The volume per atom of LiCuS (half-Heusler) as a function of pressure

The aim was to find the pressure at which the volume per atom of LiCuS (half-Heusler) came to 12.7 Å³, within 0.1 Å³. The runs used PBEsol+D3(BJ) in SIESTA. Only a fixed set of settings was available for the simulations: 0, 4, 8 and 12 GPa.

Starting at 12 GPa, the calculation returned 11.8 Å³. With the current value too low, the search drew on a basic fact: pressure lowers the volume per atom. Following it, the next run was made at 4 GPa and gave 12.7 Å³. This matched 12.7 Å³ closely enough, and the search was complete.